This workflow searches 15 crystals of four elements for one whose formation energy equals -0.7718 eV/atom to within 0.0900 eV/atom, calculating candidates one after another with PET-MAD-S 1.6+D3(BJ) in UPET.

Already known for every candidate, the mean atomic mass is given in the following table.

```
candidate     structure  mean atomic mass (u)
AlBPN              P3m1                 20.69
Li2MgHgF6        P4/mmm                 35.28
Y2ScInN4           C2/m                 49.20
Al4GaInN6            P1                 31.38
Cu2WSe2S2          Cmm2                 76.14
Rb2BaZnF6        P4/mmm                 48.76
GaInSeS              Cm                 73.89
Zn2GeSnS6            R3                 51.45
Bi2Sb2Te3Se3         Pm                128.12
BeCdSeS            P3m1                 58.11
WMoTe2S2             Cm                 99.85
AlGaIn2S6            R3                 51.87
Cs2MgCdBr6        P-3m1                 88.20
GaInAsN            P3m1                 68.37
Be3CdSeS3          P3m1                 39.32
```

The choice is guided by earlier results for crystals of four elements, where the formation energy is mostly higher when the mean atomic mass is higher. The first candidate is Cu2WSe2S2, whose formation energy comes out as -0.4639 eV/atom. Since the result lies above the target, a crystal with a lower mean atomic mass is taken next: GaInAsN, at 68.37 u, which gives -0.1678 eV/atom. For GaInAsN the value moved away from the target, which the rule of thumb did not predict. The mean atomic mass therefore does not decide the outcome alone, and the search continues. With the last result too high, Rb2BaZnF6 is chosen next for its lower mean atomic mass of 48.76 u. Its calculation gives -3.1251 eV/atom. Drawing a straight line through the two most recent results places the target near a mean atomic mass of 64.36 u. The nearest remaining crystal is BeCdSeS, at 58.11 u, which yields -0.7665 eV/atom. After four runs, BeCdSeS gives -0.7665 eV/atom, close enough to -0.7718 eV/atom to end the search.